## The density of states near the Fermi level of crystals that contain tantalum and a search for a chosen value

Among 8 crystals that contain tantalum, I searched for the one whose density of states near the Fermi level is 0.903 states/eV per atom, with a tolerance of 0.020 states/eV per atom. I calculated the density of states near the Fermi level for each candidate in turn using rVV10 in Quantum ESPRESSO. All structures were taken from an earlier relaxation with r2SCAN. Since the mean atomic mass was already available for all candidates, I collected it in this table.

| candidate | mean atomic mass (u) |
|---|---|
| TiTaSi2C4 (P3m1) | 42 |
| TaIr2 (P6_422) | 188 |
| TaWSi2C4 (P3m1) | 59 |
| Ta2CS (P6_3/mmc) | 101 |
| TaWSi2 (R-3m) | 105 |
| TaMoSi2 (R-3m) | 83 |
| ZrHfTaSi (Pm) | 120 |
| TaRu2 (P6_422) | 128 |

Earlier results for crystals that contain tantalum show that those with a higher mean atomic mass mostly have a higher density of states near the Fermi level. I used this to guide my choice.

The first candidate I calculated was TaRu2, and its density of states near the Fermi level came out as 1.234 states/eV per atom. To bring the result down, I went to TaMoSi2, which has a lower mean atomic mass (83 u). Its result was 0.900 states/eV per atom. That meets the target of 0.903 states/eV per atom within the tolerance, so this is the crystal I wanted, found after two runs.